Here we search for the strain along [11-20] under uniaxial stress at which the band gap of ZnCd2Cl6 (P-3m1) equals 4.290 eV to within 0.007 eV, using r2SCAN+D3(BJ) in VASP 6.6.1. The settings we can compute are limited to 0, +1.5, +3 and +4.5 %.

We start at 0 %, which gives 4.305 eV. A first run at the outermost setting gave a value that was too high. The only way to go from there is toward the other end, so we tried +3 % next and got 4.238 eV.

The target lies between the results at 0 % and +3 %, so we try +1.5 %, which lies between them. It gives 4.272 eV. The search ends without a match. Results for 0 % and +1.5 %, two neighbouring settings, fall on either side of 4.290 eV, and neither is close enough. The nearest is 0 %, which gave 4.305 eV. Interpolating linearly between them gives about +0.7 % for the target.